Searching among crystals that contain aluminium for a crystal with a chosen maximum zone-centre phonon frequency without LO shift

The question here is which of 11 crystals that contain aluminium has a maximum zone-centre phonon frequency without LO shift of 635.51 cm⁻¹, within 10.00 cm⁻¹. The maximum zone-centre phonon frequency without LO shift is calculated for one candidate at a time with PET-OMAD-S in UPET 0.3.1. The table below lists the mean nearest-neighbour distance of each candidate, as known from earlier calculations.

| candidate | mean nearest-neighbour distance (Å) |
|---|---|
| Ti3AlGe (Pm-3m) | 2.5088 |
| Al3CuAg (Cm) | 2.6447 |
| Al2Pd (antifluorite) | 2.5503 |
| Al5Ga2Sb2As5 (R3m) | 2.4864 |
| LiAlW2O8 (P2) | 1.8599 |
| Zr4Al2CN (P-3m1) | 2.4404 |
| AlIn2BSb4 (Cm) | 2.5161 |
| Al2In2P3N (Pmm2) | 2.2064 |
| Y3Sc2AlN6 (P3m1) | 2.2886 |
| Al2InAs2P (I-4m2) | 2.4554 |
| Al3Ga2In2Sb7 (I-4m2) | 2.6850 |

In earlier results for crystals that contain aluminium, crystals whose mean nearest-neighbour distance is larger mostly have a maximum zone-centre phonon frequency without LO shift that is lower, which serves as a guide for the selection.

The first candidate is LiAlW2O8, whose maximum zone-centre phonon frequency without LO shift comes out as 920.14 cm⁻¹. With the last result too high, Al2In2P3N is chosen next for its larger mean nearest-neighbour distance of 2.2064 Å. Its calculation gives 627.23 cm⁻¹. Since the result lies within the tolerance around the target of 635.51 cm⁻¹, this crystal is the one sought, and the search is complete.